The aim of this search is to find which of 10 films that contain sulfur has an ionisation energy of 4.375 eV, within 0.070 eV. The ionisation energy is calculated with PBE in GPAW for one candidate at a time. Structural relaxation had been carried out with PBEsol before the properties were calculated.

Earlier calculations provide the band gap of each candidate, and the table below summarises them.

```
candidate,crystal structure,film,band gap (eV)
Zn5SeS4(010),Cm,3.8 Å,3.03
ScAgS2(11-20),R3m,7.4 Å,1.66
Sn2TeS(010),Cm,6.4 Å,0.17
ZrS2(010),P2_1/c,9.5 Å,0.79
CdSO4(100),Pmn2_1,16.3 Å,2.93
PbSnS2(10-10),R-3m,7.1 Å,0.74
ZnS(10-10),wurtzite,13.1 Å,2.32
CdHgSeS(11-20),R3m,8.5 Å,1.08
InAgTeS(11-20),R3m,4.0 Å,2.56
MgZnS2(11-20),R3m,5.8 Å,2.84
```

The choice was guided by a trend seen in earlier results for films that contain sulfur, namely that a larger band gap mostly comes with a higher ionisation energy. For CdSO4(100), the first candidate, the ionisation energy is 7.457 eV. As this is above the target, the next candidate is Sn2TeS(010), whose band gap of 0.17 eV is smaller. Its calculation yields 4.244 eV. Since the result lies below the target, the next candidate should have a larger band gap. This is PbSnS2(10-10), with 0.74 eV, and its calculation gives 4.780 eV. At this point the search comes to an end without a match. Taken together, the results so far and the rule that guided the search place the wanted crystal at a band gap between 0.17 eV and 0.74 eV, yet none of the candidates not yet tried falls in that interval. The closest result was that of Sn2TeS(010), at 4.244 eV.